For La2Mn2Se2O3 (I4/mmm), the strain along [100] under uniaxial stress is sought that gives a mean nearest-neighbour distance of 2.377 Å to within 0.002 Å. Each setting is evaluated with MACE-MPA-0 in MACE. Because the runs were restricted to -3, -2, -1 and 0 %, intermediate settings are not considered here.

At -3 %, the initial calculation yields 2.352 Å. It is known that stretching a crystal usually moves its atoms apart. With the current value too low, the search therefore continues at -1 %, where the result is 2.376 Å. With this value inside the tolerance, no further runs are needed.